We search for the biaxial strain in its plane at which the band gap of GeSb2Te3Se (single layer) equals 0.36 eV within 0.02 eV, using PBEsol in VASP. Runs can only be done at -2.4, -1.2, 0 and +2.4 %. Nothing in between is available.

At 0 %, the first calculation yields 0.20 eV.

The first value lies below the target. Which way to move is not yet known, so a second run follows at -1.2 %, with 0.30 eV.

From a linear estimate through the last two points, the target lies near -1.9 %. The closest available setting, -2.4 %, yields 0.41 eV.

No available setting meets the tolerance. The neighbours -2.4 % and -1.2 % bracket 0.36 eV, and of these -2.4 % comes closest at 0.41 eV. Linear interpolation puts the target near -1.9 %.